Here we search for one setting. What strain along [010] under uniaxial stress brings the transverse strain of GaIn3Sb2As2 (Pmm2) to -0.16 %? We accept any result within 0.03 %. The runs use VASP with r2SCAN. Keep in mind that we cannot pick any setting we like. Runs exist for -1, -0.5, +0.5 and +1 % and nothing else.

Our starting point is +1 %. There the value is -0.27 %.

Physics tells us that a crystal that is stretched in one direction usually shrinks across it. The value is too low, so we step to +0.5 %. The result is -0.14 %.

That is within the tolerance, so the search ends.